# A search of crystals of space group I-4 for a prescribed band gap

The question considered here is which of 11 crystals of space group I-4 has a band gap of 2.57 eV, within 0.10 eV. The band gap is calculated for one candidate at a time with SCAN in VASP 6.6.1. All structures used here were first relaxed with PBEsol. The following table gives the mean atomic mass of every candidate, which is available beforehand:

```
candidate,mean atomic mass (u)
CaCu2PbSe4,86.3
Y2WSiO8,43.1
SrCaSnPbO6,55.0
ZnGa2Se4,74.4
ZnGa2S4,47.6
LaScAlBiO6,51.6
ZnGa2Te4,102.2
AlInHgTe4,121.8
La8SnPb5,161.9
InCuSn2P4,67.5
ZnAgPS4,47.5
```

Within crystals of space group I-4, earlier calculations show that a smaller band gap mostly accompanies a higher mean atomic mass. Candidates are chosen with this in mind.

Starting with ZnGa2Se4, one obtains a band gap of 1.94 eV. As the result falls short of the target, the next candidate should have a lower mean atomic mass. SrCaSnPbO6, with 55.0 u, gives 1.27 eV. For SrCaSnPbO6, the value departs from the target rather than approaching it, which shows that the mean atomic mass is not all that matters. The search goes on. Since the value is too low, Y2WSiO8 is calculated next, its mean atomic mass (43.1 u) being lower. The result is 3.22 eV. A straight line through the preceding two results points to a mean atomic mass of about 47.1 u. The candidate nearest this value is ZnAgPS4 (47.5 u), for which 2.71 eV is obtained. As the result exceeds the target, the next candidate should have a higher mean atomic mass. LaScAlBiO6, with 51.6 u, gives 2.61 eV. This crystal therefore meets the requirement, and the search ends.